The question addressed here is at which biaxial strain in the (11-20) plane the density of HfMo2N3 (P6_3/mmc) equals 10.756 g/cm³ to within 0.020 g/cm³. Calculations with PBEsol in VASP 6.6.1 are used to answer it. The available runs are restricted to the settings 0, +1, +2 and +3 %.

The first run, at 0 %, gives 11.027 g/cm³. As the current value is too high and stretching a crystal usually lowers its density, the search moves to +1 %. The result there is 10.887 g/cm³. A straight line through the last two runs reaches the target at about +1.9 %. The nearest available setting is +2 %, which gives 10.744 g/cm³. This lies within the tolerance, and the search is complete after three runs.